We search 10 aluminium vacancies for one with a defect formation energy of 11.24 eV, within 0.40 eV. Each candidate is calculated separately with MACE-MPA-0 in MACE. We already have the outward shift of the neighbours of every candidate from earlier calculations. The table shows them.

<table>
<tr><th>candidate</th><th>crystal structure</th><th>defect</th><th>mean outward shift of neighbours (Å)</th></tr>
<tr><td>Al2Ru</td><td>I4/mmm</td><td>Al vacancy, cell of 26 atoms</td><td>-0.03</td></tr>
<tr><td>SrAl4</td><td>I4/mmm</td><td>Al vacancy (5-fold site), cell of 24 atoms</td><td>-0.20</td></tr>
<tr><td>Al6GaBP8</td><td>P-42m</td><td>Al vacancy (site 2 of 3), cell of 31 atoms</td><td>-0.17</td></tr>
<tr><td>Al2InSb3</td><td>P3m1</td><td>Al vacancy (site 2 of 2), cell of 23 atoms</td><td>-0.22</td></tr>
<tr><td>ThAl8Fe4</td><td>I4/mmm</td><td>Al vacancy (14-fold site), cell of 25 atoms</td><td>-0.01</td></tr>
<tr><td>Y2ScAlO6</td><td>R-3</td><td>Al vacancy, cell of 39 atoms</td><td>0.20</td></tr>
<tr><td>LaYAl2O6</td><td>Imm2</td><td>Al vacancy, cell of 39 atoms</td><td>0.15</td></tr>
<tr><td>Mg2Al3GaO8</td><td>C2/m</td><td>Al vacancy (4-fold site), cell of 27 atoms</td><td>0.21</td></tr>
<tr><td>BaAlAgH6</td><td>F-43m</td><td>Al vacancy, cell of 35 atoms</td><td>0.35</td></tr>
<tr><td>Mo2AlC</td><td>P6_3/mmc</td><td>Al vacancy, cell of 31 atoms</td><td>0.00</td></tr>
</table>

Earlier results for aluminium vacancies show that a larger outward shift of the neighbours mostly goes with a higher defect formation energy. This guides the choice.

1. We calculate the Al vacancy in Al6GaBP8 first and get 3.30 eV.
2. That falls short. A larger outward shift of the neighbours should help, so we take the Al vacancy in LaYAl2O6 with 0.15 Å. It yields 11.23 eV.

The result meets the target of 11.24 eV, so this is our crystal.